Which of the crystals that contain cobalt reaches the wanted volume per atom

This workflow searches 8 crystals that contain cobalt for one whose volume per atom equals 16.15 Å³ to within 0.30 Å³, calculating candidates one after another with PBE in GPAW.

Already known for every candidate, the mean atomic mass is given in the following table.

\begin{tabular}{lr}
\hline
candidate & mean atomic mass (u) \\
\hline
Co3Ru3WMo (P-6m2) & 95 \\
AlCo3C (Pm-3m) & 43 \\
In4CoAu (R-3m) & 119 \\
MnCoSn4 (I422) & 98 \\
Hf3Co3Si2Ge (P-62m) & 93 \\
TiCo6Ge6 (P6/mmm) & 64 \\
CoCuSn2 (Pmn2\_1) & 90 \\
CdCo2O4 (spinel) & 42 \\
\hline
\end{tabular}

In earlier results for crystals that contain cobalt, crystals whose mean atomic mass is higher mostly have a volume per atom that is larger, which serves as a guide for the selection.

The first calculation, for Co3Ru3WMo, yields 13.04 Å³. With the last result too low, In4CoAu is chosen next for its higher mean atomic mass of 119 u. Its calculation gives 22.16 Å³. A straight line through the last two results puts the target at a mean atomic mass of about 103 u. Of the remaining candidates, MnCoSn4 comes closest with 98 u, and it gives 19.34 Å³. The search finishes without success after three runs. The computed values, read together with the selection rule, narrow the expected mean atomic mass to the range from 95 u to 98 u, and no candidate that has not yet been run lies within it. The closest of the completed calculations was for Co3Ru3WMo, which gave 13.04 Å³.